Finding the right share of Al replaced by Ti for the density of AlN (rock salt)

This search looks for the share of Al replaced by Ti that gives AlN (rock salt) a density of 5.138 g/cm³, within 0.070 g/cm³. Each run is a calculation with PET-OMAD-S in UPET. Runs were possible at a fixed set of values, namely 0, 25, 50, 75 and 100 %.

The search begins at 25 %, which gives 4.457 g/cm³. The value is too low. One run cannot tell us the direction, so we try 75 % next. The result is 5.133 g/cm³. This meets the target closely enough, and the search ends.